### Step by step: choosing the pressure for a wanted lattice parameter c in Bi2Te2S (R3m)

In this example, the question is at which pressure the lattice parameter c of Bi2Te2S (R3m) reaches 27.956 Å, within 0.050 Å. To answer it, we run calculations with PBE+D3(BJ) in Quantum ESPRESSO. Before you choose, check which settings are available. The calculations exist only for 0, 1.5, 3 and 4.5 GPa.

To begin, a run at 0 GPa yields 28.973 Å. So far the value is too high. Since pressure usually shortens the lattice parameters, the next setting should lie on the side this points to, so we try 3 GPa. It gives 28.191 Å.

A straight line through the last two runs reaches the target at about 3.9 GPa. The nearest available setting is 4.5 GPa, which gives 27.955 Å. The run at 4.5 GPa gives 27.955 Å, close enough to 27.956 Å. We can stop here after three runs.